Which of 11 crystals that contain selenium has a longitudinal speed of sound of 3.34 km/s, within 0.07 km/s? To find out, we calculate the longitudinal speed of sound of one candidate after another with SevenNet-l3i5 in SevenNet.

Previous calculations have established the mean nearest-neighbour distance of each candidate. These values are collected here.

```
candidate,mean nearest-neighbour distance (Å)
LiSiBSe4 (I-4),2.1968
Ag3Bi2SbSe6 (P-3m1),2.9030
Ba2Fe4Se3S3 (Amm2),2.3850
Zn2Hg2Se3S (Pm),2.4935
NaLiSe2 (P6_3/mmc),2.7183
In5CuSe8 (F-43m),2.6355
Mn4SeS3 (P3m1),2.4550
WSeO6 (P4mm),1.7537
ZnHgTeSe (R3m),2.5944
Y3BiSe2O4 (Amm2),2.4512
MgZnHg2Se4 (I-42m),2.5990
```

For crystals that contain selenium, previous results indicate that the longitudinal speed of sound is mostly lower where the mean nearest-neighbour distance is larger. This trend is used to choose candidates.

The search begins with Mn4SeS3. Its calculated longitudinal speed of sound is 4.90 km/s.

Since the value is too high, the next candidate is Ag3Bi2SbSe6, with a larger mean nearest-neighbour distance of 2.9030 Å. Its result is 3.21 km/s.

To bring the value up, we go to a smaller mean nearest-neighbour distance. The candidate NaLiSe2, at 2.7183 Å, gives 2.86 km/s.

The result for NaLiSe2 moved away from the target, against the rule of thumb. The mean nearest-neighbour distance is evidently not all that counts, and the search continues. Since the value is too low, the next candidate is Zn2Hg2Se3S, with a smaller mean nearest-neighbour distance of 2.4935 Å. Its result is 3.37 km/s.

This crystal therefore meets the requirement, which completes the search.